The question is which biaxial strain in its plane brings the ionisation energy of MoSe2 (single layer) to 5.562 eV, within 0.005 eV. Calculations with r2SCAN+rVV10 in VASP answer it. Structure relaxation used a different method: PBEsol. The set of possible settings is limited to -1, -0.5, 0, +0.5 and +1 %.

Starting at 0 % yields 5.537 eV.

The result lies below the target. With one point, the trend is unknown. The next run, at +0.5 %, gives 5.561 eV.

This is within the tolerance. The search ends.